At which biaxial strain in the (10-10) plane does Al3SbAs2 (P3m1) have a maximum zone-centre phonon frequency without LO shift of 363 cm⁻¹, to within 1 cm⁻¹? We address this with PBEsol calculations in the unnamed code. Calculations could be carried out at 0, +0.5, +1 and +1.5 % and at no other settings.

A first calculation at +1 % returns 360 cm⁻¹. The value falls short of the target. A second run at +1.5 % is needed to find the direction. It yields 357 cm⁻¹. By a linear estimate, the target lies at roughly +0.50 %. The run is made at +0.5 %, the nearest available setting. It returns 364 cm⁻¹. The result falls within the tolerance. In total, the search took three runs.

The runs described above are summarised here in the order in which they were performed.

<table>
<tr><th>strain (%)</th><th>max. phonon at Γ, no LO shift (cm⁻¹)</th></tr>
<tr><td>1</td><td>360</td></tr>
<tr><td>1.5</td><td>357</td></tr>
<tr><td>0.5</td><td>364</td></tr>
</table>